### Screening crystals that contain manganese for a specified volume per atom

Using AM05 in VASP 6.6.1, we calculate the volume per atom of 14 crystals that contain manganese one after the other until one reaches 13.06 Å³ within 0.30 Å³.

For every candidate the mean atomic mass is already known. The table gives it.

```json
[
  {"candidate": "MnCoNi2", "structure": "F-43m", "mean atomic mass (u)": 57.8},
  {"candidate": "MnPd", "structure": "P4/mmm", "mean atomic mass (u)": 80.7},
  {"candidate": "MnNi2Pd3Ge3", "structure": "Amm2", "mean atomic mass (u)": 78.8},
  {"candidate": "Mn2CoRhGe2", "structure": "P-6m2", "mean atomic mass (u)": 69.5},
  {"candidate": "LaMnPO", "structure": "P4/nmm", "mean atomic mass (u)": 60.2},
  {"candidate": "MnTe", "structure": "NiAs type", "mean atomic mass (u)": 91.3},
  {"candidate": "MnAg2N2", "structure": "P-3m1", "mean atomic mass (u)": 59.7},
  {"candidate": "Mn2ZnCoGe2", "structure": "P-6m2", "mean atomic mass (u)": 63.2},
  {"candidate": "MnCoPd2", "structure": "Pmmm", "mean atomic mass (u)": 81.7},
  {"candidate": "Zr3Mn3Sn2", "structure": "P-6m2", "mean atomic mass (u)": 84.5},
  {"candidate": "MnS2", "structure": "Pnnm", "mean atomic mass (u)": 39.7},
  {"candidate": "MnNi2Sb", "structure": "Heusler", "mean atomic mass (u)": 73.5},
  {"candidate": "MnGaCo2", "structure": "Heusler", "mean atomic mass (u)": 60.6},
  {"candidate": "Mn2Pd5Pt", "structure": "P4/mmm", "mean atomic mass (u)": 104.6}
]
```

Among crystals that contain manganese, a higher mean atomic mass mostly goes with a larger volume per atom, as earlier results show. The search uses this relation to choose its candidates.

1. The first candidate is Mn2ZnCoGe2, and its volume per atom comes out as 12.58 Å³.
2. Since the result falls short of the target, the next candidate has a higher mean atomic mass. We take Mn2CoRhGe2 (69.5 u) and find 12.68 Å³.
3. From a linear estimate through the last two points, the target requires a mean atomic mass near 93.4 u. The nearest remaining candidate is MnTe, at 91.3 u, which gives 21.43 Å³.
4. The last two results, joined by a straight line, point to a mean atomic mass of about 70.4 u. Of the candidates left, MnNi2Sb (73.5 u) comes closest, and its calculation returns 13.24 Å³.

Here the result agrees with the target of 13.06 Å³, which identifies this crystal as the one sought.